### Searching crystals of three elements for a wanted band gap

Using HSEsol in VASP, we calculate the band gap of 12 crystals of three elements one by one until we find a band gap of 4.1 eV within 0.2 eV. The crystal structures had been relaxed with PBEsol before these calculations.

The mean atomic mass is already known for every candidate and is listed below.

| candidate | structure | mean atomic mass (u) |
|---|---|---|
| Na6BiSb | P-6m2 | 58.6 |
| Li3BiO4 | Pmn2_1 | 36.7 |
| Hg2TeS | R3m | 140.2 |
| Ga4As3P | Amm2 | 66.8 |
| HfTi3O8 | I-42m | 37.5 |
| Si9GeSn2 | P31m | 46.9 |
| Ca3PbO | Pm-3m | 68.7 |
| BaIF | P4/nmm | 94.4 |
| Mg4Sb2O | I4/mmm | 51.0 |
| GaIn3N4 | P-43m | 58.8 |
| Pb3SO2 | P-3m1 | 114.3 |
| Sn2TeS | C2/m | 99.3 |

For crystals of three elements, earlier results suggest a simple rule: a higher mean atomic mass usually means a smaller band gap. We let this rule steer the search.

For Sn2TeS, the first crystal we calculate, the band gap is 0.0 eV. The result is below target, so HfTi3O8, with a lower mean atomic mass of 37.5 u, is next. It gives 4.0 eV. This crystal matches the target of 4.1 eV, and the search ends after two runs.